The aim is to find, among 8 crystals of space group P-6m2, a crystal whose density of states near the Fermi level is 0.443 states/eV per atom within 0.010 states/eV per atom. We calculate one candidate after another, using LDA in ABINIT. All structures used here had first been relaxed with rev-vdW-DF2. Each candidate comes with a known mean atomic mass, as listed below.

| candidate | mean atomic mass (u) |
|---|---|
| BSbN2 | 40.1 |
| InBN2 | 38.4 |
| ZnGeN2 | 41.5 |
| TaCrS4 | 60.2 |
| VMoS4 | 45.9 |
| ZnSiN2 | 30.4 |
| TiReS4 | 60.4 |
| GeSn2C | 80.5 |

Earlier results for crystals of space group P-6m2 show that those with a higher mean atomic mass mostly have a higher density of states near the Fermi level, and we use this to guide the choice.

Starting with ZnGeN2, we get 0.369 states/eV per atom. The result is below the target, so we pick a crystal with a higher mean atomic mass. VMoS4, at 45.9 u, gives 0.448 states/eV per atom. Its value matches the target of 0.443 states/eV per atom within the tolerance, so this is the crystal the search was meant to find.